## Pressure needed for a given mean nearest-neighbour distance in SiGe (P1)

Which pressure gives SiGe (P1) a mean nearest-neighbour distance of 2.408 Å, to within 0.004 Å? PBE runs in GPAW settle this. The accessible settings are limited to 0, 2.5, 5 and 10 GPa.

A first run at 2.5 GPa yields 2.392 Å. 0 GPa is chosen next, because the value is too low and pressure usually brings the atoms closer together. It gives 2.410 Å. The target 2.408 Å is met within the tolerance, and the search ends.